I have 11 crystals that contain copper to choose from and want one with a Young's modulus of 151 GPa, within 3 GPa. The Young's modulus is calculated with EAM in LAMMPS, candidate by candidate. From earlier calculations I already know the mean nearest-neighbour distance of each candidate:

\begin{tabular}{lrr}
\hline
candidate & structure & mean nearest-neighbour distance (Å) \\
\hline
Co2Cu2Ag & R3m & 2.552 \\
Co4NiCu & Cm & 2.496 \\
ZrTiCu2 & P4/mmm & 2.688 \\
Cu3Pd2 & R-3m & 2.599 \\
Co5Cu & Cm & 2.495 \\
CuAg3 & I4/mmm & 2.829 \\
CoNi2Cu2Pt & P3m1 & 2.513 \\
Co4NiCu2Pt & P2/m & 2.511 \\
Co2NiCu3 & P-3m1 & 2.508 \\
CoCuAg2 & Pmm2 & 2.679 \\
Zr2CuPt & P4/mmm & 2.825 \\
\hline
\end{tabular}

Among crystals that contain copper, a larger mean nearest-neighbour distance mostly goes with a lower Young's modulus, as earlier results show. This tells me which candidate to try.

First I calculate Co2Cu2Ag, which gives 108 GPa. To bring the value up, I go to a crystal with a smaller mean nearest-neighbour distance: Co5Cu (2.495 Å). It gives 175 GPa. A linear estimate based on the last two results points to a mean nearest-neighbour distance of about 2.515 Å. With 2.513 Å, CoNi2Cu2Pt is the closest candidate left. It gives 153 GPa. With this crystal I have found the one with 151 GPa, after three runs in all.